**Which biaxial strain in the (0001) plane gives Li2TaNbS6 (R3) the minimum direct gap we want**

This search looks for the biaxial strain in the (0001) plane that gives Li2TaNbS6 (R3) a minimum direct gap of 1.02 eV, within 0.01 eV. All runs use PBE in SIESTA 5.4.2. Only a fixed set of settings is available for runs, namely -2, -1, 0, +1 and +2 %.

The first run, at 0 %, gives 0.97 eV.

That falls short of the target. To see which way to go we need a second run, at +2 %, and it gives 1.02 eV. With that, the result is inside the tolerance and no further runs are needed.